Target: a transverse strain of -0.444 % for Si4GeSnN8 (P1), to within 0.060 %, by varying the strain along [100] under uniaxial stress. Calculations were done with GFN1-xTB in tblite. Only -2.4, -1.2, +1.2 and +2.4 % can be used as settings for the runs.

Starting at -1.2 %, we obtain 0.326 %.
Because a crystal that is stretched in one direction usually shrinks across it, a result that is too high calls for a move towards +1.2 %. That run gives -0.322 %.
Right direction, not far enough: the run at +2.4 % yields -0.642 %.
Neither +1.2 % nor +2.4 % gets within the tolerance of the target, although -0.444 % lies between their results and the two settings are neighbours. The nearer is +1.2 %, giving -0.322 %. Interpolating linearly gives about +1.7 %.